The aim is to find, among 10 crystals of space group Pm, one whose transverse speed of sound comes to 3.86 km/s, within 0.07 km/s. I ran PET-OMat-S in UPET for one candidate at a time. From earlier calculations I already have the volume per atom of every candidate. They are listed here:

| candidate | volume per atom (Å³) |
|---|---|
| Ge3PbTe2SeS | 27.5 |
| Hf4Ti3IrSi8 | 15.9 |
| Co2Pt2Si3Ge | 13.8 |
| Al2AsP | 22.2 |
| PdPtSi2 | 15.2 |
| In4SbAs2P | 30.5 |
| YScAl2N4 | 13.5 |
| Si4GePbN8 | 12.1 |
| TiNiW2Ge8 | 16.3 |
| ScIn3N4 | 15.7 |

For crystals of space group Pm, the earlier data suggest a pattern: the volume per atom and the transverse speed of sound mostly move in opposite directions. So when I needed a lower transverse speed of sound, I looked at candidates with a larger volume per atom.

1. I started with ScIn3N4, whose transverse speed of sound came out as 2.98 km/s.
2. The value lies below the target, so I went on to Si4GePbN8, whose volume per atom is smaller (12.1 Å³). It gave 3.87 km/s.

This crystal is the one I was looking for, so the search ends here.